## Setting the mean nearest-neighbour distance of W2Se3S (Cm) by biaxial strain in the (001) plane

For W2Se3S (Cm), the biaxial strain in the (001) plane is varied until the mean nearest-neighbour distance lies within 0.0010 Å of 2.4675 Å. The mean nearest-neighbour distance at each setting is calculated with r2SCAN+rVV10 in VASP. Runs are available only at 0, +0.8, +1.6 and +2.4 %.

We begin at 0 % and obtain 2.4653 Å.

The result so far is too low. Since stretching a crystal usually moves its atoms apart, the next run uses +0.8 %, which gives 2.4705 Å.

No setting meets the target. The neighbours 0 % and +0.8 % bracket 2.4675 Å without either falling within the tolerance. 0 % comes closest, at 2.4653 Å, and linear interpolation places the target near +0.34 %.